Which of 11 crystals that contain zinc has a band gap of 2.571 eV, within 0.100 eV? We calculate the band gap for one candidate at a time with HSE06@PBE in GPAW 26.7.0. Structure relaxation was done with PBE+D3(BJ) prior to the calculations listed here.

For all candidates, the mean atomic mass is known in advance:

| candidate | structure | mean atomic mass (u) |
|---|---|---|
| ZnSnF6 | Pm | 37.3 |
| MgZnO2 | Pmma | 30.4 |
| ZnBeTeSe | Pmm2 | 70.2 |
| ZnPb3O4 | I4mm | 93.9 |
| ZnO | wurtzite | 40.7 |
| ZnCdSn2O4 | I4mm | 59.9 |
| Zn3CdBr2Cl6 | P3m1 | 56.8 |
| ZnSe | zinc blende | 72.2 |
| ZnSnTeSe | R3m | 97.7 |
| Zn3SeS2 | C222 | 56.5 |
| Mg2ZnCl6 | C2/m | 36.3 |

For crystals that contain zinc, earlier results link the two properties. Those with a higher mean atomic mass mostly have a smaller band gap. The next candidate is chosen on this basis.

Candidate 1 is ZnSe, with a result of 2.331 eV. Below the target, so we move to a lower mean atomic mass. ZnBeTeSe has 70.2 u and gives 2.170 eV. Against the rule of thumb, ZnBeTeSe moved away from the target. Other factors than mean atomic mass matter too. We go on. To bring the value up, we move to ZnCdSn2O4, whose mean atomic mass of 59.9 u is lower. Its result is 1.496 eV. The result for ZnCdSn2O4 moved away from the target, against the rule of thumb. So mean atomic mass is not all that counts. The search goes on. To raise the result, we selected a crystal with a lower mean atomic mass: ZnO, at 40.7 u. Its calculation yields 2.506 eV. This crystal meets the target of 2.571 eV. The search ends here.